# Looking for the right density of states near the Fermi level among crystals that contain aluminium

We're looking among 12 crystals that contain aluminium for one with a density of states near the Fermi level of 0.292 states/eV per atom, to within 0.050 states/eV per atom. We work through them one by one, using optB88-vdW in SIESTA. For the structures, we started from ones relaxed with PBEsol.

Here's the mean atomic mass of each candidate, which we already know:

| candidate | mean atomic mass (u) |
|---|---|
| Nb3Al (Pm-3n) | 76.43 |
| AlNi2PtIr4 (R-3m) | 138.54 |
| TiTaAl6 (P-6m2) | 48.84 |
| TaAl6W (P-6m2) | 65.84 |
| AlPd (CsCl type) | 66.70 |
| Al2CuB6 (C2/m) | 20.26 |
| Al2AsP (Imm2) | 39.96 |
| Ti4AlN5 (R-3m) | 28.85 |
| AlInO2 (R-3m) | 43.45 |
| AlIn2Sb2N (P3m1) | 85.69 |
| Al4CoNiRh2 (I4mm) | 53.92 |
| Al4CoNiPd2 (I4mm) | 54.80 |

Earlier results for crystals that contain aluminium show that those with a higher mean atomic mass mostly have a higher density of states near the Fermi level. We can use that to guide the choice. We begin with Al2AsP and get a density of states near the Fermi level of 0.354 states/eV per atom. Since the result is above the target, we pick Ti4AlN5 with its lower mean atomic mass of 28.85 u. That gives 0.303 states/eV per atom. This one meets the target of 0.292 states/eV per atom within the tolerance, which makes it the crystal we were after.